The goal is a band gap of 0.777 eV for WMo3Se2S6 (Cm), with a tolerance of 0.010 eV, and the setting we vary is the pressure. Each run is an r2SCAN+D3(BJ) calculation in GPAW 26.7.0. Runs exist for 0, 1.5, 3 and 6 GPa. Those are the only settings we can pick from.

At 0 GPa, the first calculation comes out at 0.930 eV. So the opening run was at the edge of the range, and it gave too high a value. There is no room to go further out, which means every remaining candidate is on one side. We take 1.5 GPa next and get 0.842 eV. If we draw a straight line through the last two runs, it reaches the target at about 2.6 GPa. The nearest setting we can use is 3 GPa, and that gives 0.770 eV. This is close enough to the target of 0.777 eV, and we can stop.